The question here is which share of O replaced by Se brings the maximum gap near the Fermi level of CaGe2O5 (P-1) to 3.78 eV, within 0.02 eV. We answer it with TASK calculations in VASP 6.6.1. The structures themselves were not relaxed in these calculations. That step had been done earlier with HSE06. The choice is limited to the settings that can actually be calculated, namely 0, 3.33, 5 and 10 %.

A first calculation at 0 % yields 4.43 eV.

The opening run sat at one end of the range of settings, and its value was too high. With only one direction left to explore, we move to 3.33 %, which produces 3.81 eV.

That step went the right way but not far enough, so the next run is at 5 %, further on. It gives 3.77 eV.

This is close enough to the target of 3.78 eV, and the search stops.

To hit 3.78 eV exactly, interpolation between the runs points to roughly 4.58 %.